A target minimum direct gap among crystals that contain lead

The task is to pick from 13 crystals that contain lead the one whose minimum direct gap is 1.516 eV, to within 0.100 eV. Each candidate in turn is calculated with PBEsol, using ABINIT 10.8.3. The geometries come from an earlier relaxation with PBE.

The candidates and their known mean atomic mass are as follows.

```
candidate    structure  mean atomic mass (u)
Zr2SnPbO6       P4/mmm                    60
ZrTiPb2O6       P4/mmm                    65
HfAl2PbO6         Imm2                    54
PbZrO3            Amm2                    69
ZrAl2PbO6          R32                    45
Pb2SeS            R-3m                   131
NbAlPb2O6       P4/mmm                    63
ZrHfPb2O6          R3m                    78
Al2SnPbO6         Imm2                    48
Si4GePbN8           Pm                    36
Ca2PbF6          P-3m1                    45
Zn2Pb2TeSe3       Fmm2                   114
ZnPb2Se2S        I-4m2                   112
```

A guide for crystals that contain lead: when the mean atomic mass is higher, the minimum direct gap is mostly smaller. Earlier results show this.

The first calculation, for NbAlPb2O6, gives a minimum direct gap of 0.913 eV. The value is too low. Next comes Al2SnPbO6, whose mean atomic mass is lower, at 48 u. It gives 1.582 eV. That matches the target of 1.516 eV. The search ends here.